Matching a target maximum zone-centre phonon frequency without LO shift within a set of crystals that contain mercury

Which of 12 crystals that contain mercury has a maximum zone-centre phonon frequency without LO shift of 317.7 cm⁻¹ (tolerance 8.0 cm⁻¹)? Candidates are evaluated sequentially with revPBE+D3(BJ) in CP2K 2026.2.

Previously calculated volumes per atom for all candidates are as follows.

```
candidate     structure  volume per atom (Å³)
HgS              P3_221                 22.87
Cd2HgTe2Se        I-4m2                 32.37
LaHg2            P6/mmm                 25.34
Zn2Hg2SeS3         P3m1                 22.98
Cd3Hg2SeS4          R3m                 25.96
Hg5TeSe4          I-4m2                 30.36
Cd2HgSe2S         I-4m2                 27.48
Hg4Te3Se          P-43m                 33.51
HgTe        zinc blende                 35.01
CdHgTeSe           P3m1                 31.50
SrHgPBr            Pmm2                 28.46
CdHgSeS             R3m                 27.06
```

The selection is guided by earlier results for crystals that contain mercury: in these, the maximum zone-centre phonon frequency without LO shift mostly falls as the volume per atom rises. The search starts with Cd2HgSe2S: 258.1 cm⁻¹. The last value lies below the target. Moving to a smaller volume per atom, LaHg2 (25.34 Å³) is calculated, and 120.7 cm⁻¹ is obtained. The result for LaHg2 moved away from the target, contrary to the rule of thumb, indicating that volume per atom is not the only factor. With the value below the target, a candidate with a smaller volume per atom is needed, and HgS (22.87 Å³) gives 312.5 cm⁻¹. The crystal therefore matches the target of 317.7 cm⁻¹ within tolerance, after three runs.